For CsW2N6 (Fd-3m) I wanted the pressure at which the lattice parameter a reaches 10.567 Å, within 0.020 Å. I searched for it with PBE calculations in VASP. Runs can be done at 0, 2.5, 5, 7.5 and 10 GPa and at no other setting.

I began with a run at 10 GPa and got 10.380 Å.

The value so far is too low. Since pressure usually shortens the lattice parameters, I moved to 5 GPa, which gave 10.556 Å. Since this lies within the tolerance, no further runs were needed. The search took two runs in total.